## Finding the biaxial strain in the (001) plane that gives TiPtSi2 (Pmn2_1) a chosen volume per atom

For TiPtSi2 (Pmn2_1), we search for the biaxial strain in the (001) plane that brings the volume per atom to 15.99 Å³, allowing a deviation of 0.03 Å³. All runs use PBE in SIESTA 5.4.2. Only the following settings are available for runs: 0, +1, +2 and +3 %.

The run at 0 % comes first and gives 15.64 Å³. At this stage the value is too low. Physics helps with the next step: stretching a crystal usually gives it more volume. We therefore choose +1 %, which gives 15.81 Å³. A straight line through the last two runs reaches the target at about +2.1 %. The nearest available setting is +2 %, which gives 15.99 Å³. Since this is within the tolerance, the search is finished after three runs.